Calculations with MACE-MPA-0 in MACE 0.3.16 are used, one candidate at a time, to find which of 15 crystals of space group Cmm2 reaches a maximum zone-centre phonon frequency without LO shift of 872.1 cm⁻¹, allowing 30.0 cm⁻¹.

For each candidate, the table gives the mean atomic mass, which is known in advance.

| candidate | mean atomic mass (u) |
|---|---|
| Al4CoCu2Ir | 60.8 |
| ZrSi2GeO8 | 29.0 |
| ZrCo5RuGe6 | 71.0 |
| FeCo7 | 58.5 |
| Ta2NbMoC4 | 74.8 |
| ZrHf4Pb5O15 | 83.2 |
| HfGeSn2O8 | 51.4 |
| SiGeSn2S8 | 49.6 |
| Ba2CaTi3O9 | 40.2 |
| Si5GeSn2 | 56.3 |
| Si5Sn2C | 48.7 |
| Si2GeSnO8 | 31.3 |
| Zr2TiTa5Si4 | 104.0 |
| Pd5Pt3 | 139.7 |
| MnFe7B4 | 40.8 |

Within crystals of space group Cmm2, previous results suggest that a higher mean atomic mass usually comes with a lower maximum zone-centre phonon frequency without LO shift, so the mean atomic mass serves as a guide.

The first candidate is HfGeSn2O8, with a calculated maximum zone-centre phonon frequency without LO shift of 750.2 cm⁻¹. To bring the result up, a crystal with a lower mean atomic mass is needed, and Si2GeSnO8, with a mean atomic mass of 31.3 u, gives 868.3 cm⁻¹. This meets the target of 872.1 cm⁻¹ within the tolerance, so this crystal is the match, after two runs.